# Locating a prescribed shear modulus among crystals of space group Cmmm

The aim of this search is to find which of 10 crystals of space group Cmmm has a shear modulus of 135 GPa, within 6 GPa. The shear modulus is calculated for one candidate at a time with PET-MAD-S 1.6 in UPET.

The table below records the volume per atom of the candidates, taken from earlier calculations.

```
candidate  volume per atom (Å³)
VGaO4                       9.8
Li3SbTe4                   25.6
YSc5N6                     11.9
NbMo5                      16.1
WMoS2O2                    14.4
Al5Cu                      15.0
WSiO4                       9.3
Hf2TiC3                    11.8
Sr3PbF8                    16.5
W3S7O2                     24.3
```

For crystals of space group Cmmm, a larger volume per atom has mostly been accompanied by a lower shear modulus in earlier results. This relation is used to direct the search. The first candidate is YSc5N6, whose shear modulus comes out as 156 GPa. As the value is too high, the search moved to a larger volume per atom, taking Al5Cu (15.0 Å³). The outcome was 48 GPa. The last result is too low, so a crystal with a smaller volume per atom was taken next: WMoS2O2, with a volume per atom of 14.4 Å³. It gave 95 GPa. The search now ends without a result. According to the results so far and the rule that directed the search, a volume per atom between 11.9 Å³ and 14.4 Å³ would be needed. None of the candidates not yet tried has a value in that range. The closest result belongs to YSc5N6, with 156 GPa.